For Na3Sb (P6_3/mmc), we look for the biaxial strain in the (0001) plane at which the in-plane stress equals -1.29 GPa within a tolerance of 0.10 GPa. The answer is found by running PBEsol calculations in VASP at several settings. Runs can be carried out at -2, -1, +1 and +2 % and at no other settings.

At +2 %, the starting point, the calculation yields 1.07 GPa.

The value so far was too high, and since more stretching needs more tensile stress, the search moved to +1 %, which gave 0.56 GPa.

A linear estimate from the last two runs places the target near -2.6 %, so the next run is made at the nearest available setting, -2 %. It yields -1.30 GPa.

This meets the target of -1.29 GPa within the tolerance, and the search stopped after three runs in total.